Strain along [100] under uniaxial stress needed for a chosen band gap in TaNO (P2_1/c)

We look for the strain along [100] under uniaxial stress at which TaNO (P2_1/c) has a band gap of 2.01 eV, within 0.01 eV. The runs use PBE in GPAW. Calculations exist for 0, +1, +2 and +3 % and for no other settings.

We start at 0 %. The result is 1.93 eV.

After a first run at the end of the range that came out too low, only one direction is left. +2 % gives 2.02 eV.

The value is close enough. The search ends after two runs.

An interpolation between runs puts exactly 2.01 eV at about +1.78 %.